The aim was to find the thickness of a film with (110) faces at which InP (zinc blende) attained a minimum direct gap of 1.219 eV within 0.050 eV. Calculations were performed with PBE in Quantum ESPRESSO. Only the settings 4.2, 8.4, 12.6 and 16.9 Å were available for the calculations.

We started at 12.6 Å and obtained 1.000 eV. As the value lay below the target and its dependence on the setting was not yet known, a second point at 8.4 Å was calculated. It gave 1.214 eV. With this value within the tolerance, the search ended.